MoN (P6_3/mmc): finding the biaxial strain in the (10-10) plane that gives the wanted density

Here we look for a biaxial strain in the (10-10) plane that brings the density of MoN (P6_3/mmc) to 9.147 g/cm³. The tolerance is 0.020 g/cm³. The runs use PBE in the unnamed plane-wave code. Only a fixed set of settings can be run: -1.6, -0.8, 0, +0.8 and +1.6 %.

We start at −1.6 %. The result is 9.241 g/cm³. The last value was too high. Since stretching a crystal usually lowers its density, the right move is toward −0.8 %. The result there is 9.145 g/cm³. This is close enough to the target of 9.147 g/cm³, and we stop after two runs.